We used VASP 6.6.1 with PBE to work out which biaxial strain in the (001) plane gave Al2Ir (P4/mmm) a Fermi velocity of 7.85 ×10⁵ m/s, allowing 0.03 ×10⁵ m/s either way. Only the settings 0, +1, +2 and +3 % are admissible for the calculations.

We started at +1 % and got 8.25 ×10⁵ m/s. The value was above the target, but a single point did not show the direction, so we tried +2 % next and got 8.06 ×10⁵ m/s.

The linear estimate from the last two runs put the target at about +3.1 %, so we went to +3 %, the nearest available setting. That gave 7.83 ×10⁵ m/s. That fell inside the tolerance, and we were done after three runs.